# Young's modulus screening across crystals that contain calcium

Sought: a crystal, out of 10 crystals that contain calcium, whose Young's modulus is within 5.00 GPa of 183.17 GPa. Method: MACE-MPA-0. Program: MACE 0.3.16. One candidate per run. For each candidate, the formation energy from earlier calculations is as follows.

\begin{tabular}{lr}
\hline
candidate & formation energy (eV/atom) \\
\hline
Sr3CaAs2H2 (Fmmm) & -0.858 \\
CaSc2ZrO6 (P2\_1/c) & -3.355 \\
CaNbNO2 (P4mm) & -2.262 \\
CaTiO3 (cubic perovskite) & -3.231 \\
CaMgPt3O8 (R3m) & -1.425 \\
CaO (rock salt) & -3.096 \\
BaCaZn2Ge2 (P-6m2) & -0.497 \\
Ca3PbO4 (C2/m) & -2.571 \\
Ca2LaRuO6 (R-3) & -2.523 \\
Ca2MgZn2O5 (R3m) & -2.262 \\
\hline
\end{tabular}

In earlier results for crystals that contain calcium, formation energy and Young's modulus mostly move in opposite directions, with a higher formation energy corresponding to a lower Young's modulus. Candidates are chosen accordingly. The first candidate is BaCaZn2Ge2. Its Young's modulus comes out as 64.31 GPa. Below target, so the next choice is CaNbNO2, with a lower formation energy of -2.262 eV/atom. It yields 119.59 GPa. Too low. Moving to a lower formation energy, CaTiO3 (-3.231 eV/atom) is calculated next and gives 255.66 GPa. By a linear estimate, the target corresponds to a formation energy of roughly -2.715 eV/atom. Of those left, Ca3PbO4, at -2.571 eV/atom, is the closest and yields 145.27 GPa. The value is below the target. The next candidate, CaO, has a lower formation energy (-3.096 eV/atom) and gives 183.45 GPa. This crystal satisfies the tolerance for the target value 183.17 GPa, which ends the search after five runs.